Task: among 9 crystals of space group R3m, locate one whose elastic constant C13 lies within 2.00 GPa of 40.02 GPa. Each candidate gets its own PET-OMAD-S calculation in UPET.

Earlier calculations supply the mean nearest-neighbour distance of the candidates. They appear in the following table.

```
candidate,mean nearest-neighbour distance (Å)
Al7SbAs6,2.470
Zn3Cd2Te3Se2,2.611
MgZn2CdS4,2.363
AlAgAu,2.651
Li4Ag2PbBi,2.868
BaSrPI,3.166
Ga2In5As7,2.563
InCuTeS,2.415
HfTiC,2.155
```

Among crystals of space group R3m, a larger mean nearest-neighbour distance mostly goes with a lower elastic constant C13, according to earlier results. The search uses this to pick candidates. First candidate: Li4Ag2PbBi. Its elastic constant C13 comes out at 19.17 GPa. We need a higher value and turn to Zn3Cd2Te3Se2, with a smaller mean nearest-neighbour distance of 2.611 Å. It returns 31.88 GPa. A straight line through the last two results puts the target at a mean nearest-neighbour distance of about 2.446 Å. Of the candidates left, Al7SbAs6 comes nearest (2.470 Å) and gives 34.15 GPa. Since the value is too low, we try InCuTeS, which has a smaller mean nearest-neighbour distance (2.415 Å). Result: 39.74 GPa. This crystal fits 40.02 GPa, so the search closes after four runs.